For Sb (Pm-3m), the pressure is sought at which the density equals 6.821 g/cm³, within 0.010 g/cm³. Calculations with MACE-MPA-0, carried out in MACE 0.3.16, provide the answer. It should be understood that results can be obtained solely at 0, 0.5, 1 and 1.5 GPa.

The search begins at 0 GPa, where the value obtained is 6.747 g/cm³.

The value obtained so far is too low. Since pressure raises the density, the next run is made at 1 GPa, which gives 6.890 g/cm³.

According to a straight line through the last two points, the target lies at about 0.52 GPa. Of the available settings, 0.5 GPa is nearest. It yields 6.820 g/cm³.

This result agrees with the target of 6.821 g/cm³ within the tolerance, and the search ends after three runs.